Screening crystals of space group P6/mmm for a given volume per atom

Using VASP with PBE, we calculate the volume per atom of 13 crystals of space group P6/mmm one at a time until one comes within 1.0 Å³ of 33.8 Å³. We already know the mean atomic mass of each candidate, collected in the table below.

| candidate | mean atomic mass (u) |
|---|---|
| ScB2N3 | 18 |
| LiSi3N2 | 20 |
| ScSbTe3 | 110 |
| MoBi2 | 171 |
| Sc4Mo | 55 |
| Ho2As | 135 |
| Sc3B2P | 31 |
| CsSc | 89 |
| LuSi2Ge3 | 75 |
| NbC4 | 28 |
| Nb2SiN | 57 |
| LiY2Ge2 | 66 |
| ScGa3As2 | 67 |

The choice is guided by earlier results for crystals of space group P6/mmm: those whose mean atomic mass is higher mostly have a volume per atom that is larger.

Our first calculation, for ScGa3As2, yields 20.3 Å³.

The last result is too low, which points to a crystal with a higher mean atomic mass. For ScSbTe3, with 110 u, we get 39.8 Å³.

A linear estimate from the last two results points to a mean atomic mass near 97 u. The nearest remaining candidate is CsSc, at 89 u, which yields 59.1 Å³.

Against the rule of thumb, the result for CsSc moved away from the target, so the mean atomic mass is clearly not all that counts. The search continues. Since the result is above the target, the next candidate should have a lower mean atomic mass. We pick LuSi2Ge3 (75 u), which gives 33.9 Å³.

That settles it: this is the crystal the search set out to find.